Determination of the share of O replaced by N at which GaCuW2O8 (P2) attains a prescribed lattice parameter c

This problem asks for the share of O replaced by N that brings the lattice parameter c of GaCuW2O8 (P2) to 4.9150 Å, within 0.0009 Å. Each run is a PBEsol calculation in the unnamed plane-wave code. The settings for which runs can be made are limited to 0, 3.12, 6.25 and 12.5 %. Values between or beyond these cannot be calculated.

Starting at 12.5 %, the calculation gives 4.8928 Å. The first run, at the extreme setting, gave a value that was too low, which leaves only one direction open. The run at 3.12 % comes next and yields 4.9170 Å. As the target lies between the results at 3.12 % and 12.5 %, a setting between them, 6.25 %, is tried next. It gives 4.9126 Å. Since 3.12 % and 6.25 % are adjacent settings whose results enclose the target of 4.9150 Å, and neither lies within the tolerance, no suitable setting exists. The best available is 3.12 %, giving 4.9170 Å. A linear estimate between the two results puts the target at about 4.5 %.